### Which pressure gives MgGe2PbN4 (Cm) the right band gap

So, for MgGe2PbN4 (Cm): which pressure brings its band gap to 1.16 eV, to within 0.01 eV? We'll work it out with PBE, using Quantum ESPRESSO 7.5. The runs are limited to 0, 2.5, 5, 7.5 and 10 GPa, with nothing in between.

The first run, at 0 GPa, gives 1.29 eV. Too high on the first try, and that was at the end of the range, so there is nothing further in that direction. We go to 2.5 GPa, which comes out at 1.24 eV.

The linear estimate from the last two runs puts the target at about 6.5 GPa. At 7.5 GPa, the nearest option, we get 1.13 eV. From a straight line through the last two runs, the target should be around 6.1 GPa. We run at 5 GPa, the nearest available setting, and get 1.18 eV. At this point there's nothing left to try: 5 GPa and 7.5 GPa are neighbours, 1.16 eV lies between their results, and both are outside the tolerance. The nearer one is 5 GPa, giving 1.18 eV. A linear estimate places the target at about 6.0 GPa.